Goal: find the biaxial strain in the (0001) plane that gives Bi2Sb4Te9 (P-3m1) a mean nearest-neighbour distance of 3.0390 Å, to within 0.0020 Å. Each run is an r2SCAN+D3(BJ) calculation in VASP 6.6.1. Calculations exist for -4.5, -3, -1.5 and 0 % and for no other settings.

At 0 %, the first run gives 3.0544 Å. Because stretching a crystal usually moves its atoms apart, a result that is too high calls for a move toward -1.5 %. That run gives 3.0398 Å. The result meets the tolerance. We stop here.